We want the biaxial strain in the (001) plane that brings the volume per atom of IrMo3 (Pm-3n) to 15.6 Å³, allowing 0.1 Å³ either way. Calculations with PBEsol in the unnamed code settle this. The workflow supports runs at -1.2, 0, +1.2 and +2.4 % and at no other settings.

To begin with, we calculate at +1.2 % and get 15.3 Å³.

So far the result is too low. We know that stretching a crystal usually gives it more volume, and that points the search toward +2.4 %. The run with +2.4 % gave 15.6 Å³. This meets the target of 15.6 Å³ within the tolerance, so no further runs are needed.